Finding the strain along [0001] under uniaxial stress that gives Mg2ZnO3 (P-3m1) the wanted minimum direct gap

Using PBE in Elk, I vary the strain along [0001] under uniaxial stress until the minimum direct gap of Mg2ZnO3 (P-3m1) is 2.86 eV to within 0.01 eV. My runs have to be done at one of -1, 0, +1 and +2 %.

The first run, at -1 %, gives 3.08 eV.

My starting point was already at the end of the range, and the result there was too high. That leaves only one direction to go, so the next run was +1 %, which gave 2.94 eV.

The linear estimate from the last two runs is about +2.1 %. I used +2 %, the closest setting, and got 2.86 eV.

Close enough to 2.86 eV. Search done.

Below is each run I described above, listed in the order of running.

| strain (%) | minimum direct gap (eV) |
|---|---|
| -1 | 3.08 |
| 1 | 2.94 |
| 2 | 2.86 |